# LiAu4 (R-3m): adjusting biaxial strain in the (0001) plane to reach a wanted density

We want to find the biaxial strain in the (0001) plane at which LiAu4 (R-3m) has a density of 15.281 g/cm³, within 0.010 g/cm³. The runs are done with SevenNet-l3i5, using SevenNet. We should keep in mind that runs can only be made at the following settings: -1.5, -1, -0.5 and 0 %.

A first run at -0.5 % yields 15.207 g/cm³.

The value so far is too low. Since stretching a crystal usually lowers its density, the next setting should lie on the side this indicates, and so we take -1 %, which gives 15.280 g/cm³. This is within the tolerance, and the search is complete after two runs.